Finding the biaxial strain in the (0001) plane that gives ZrSiC2 (R3m) a chosen maximum zone-centre phonon frequency without LO shift

The biaxial strain in the (0001) plane is adjusted until the maximum zone-centre phonon frequency without LO shift of ZrSiC2 (R3m) lies within 2.00 cm⁻¹ of 739.26 cm⁻¹. Each run uses PET-OMat-S as implemented in UPET 0.3.1. Only the settings 0, +1.5, +3 and +4.5 % are accessible in the calculations.

The search begins at +4.5 %, which gives 717.65 cm⁻¹.

The first run was made at an extreme setting. Its result was too low. This left only the settings on one side as candidates. The next choice was +1.5 %, which gave 739.19 cm⁻¹.

The result meets the target of 739.26 cm⁻¹ within the tolerance. No further run is needed, and the search ends after two runs.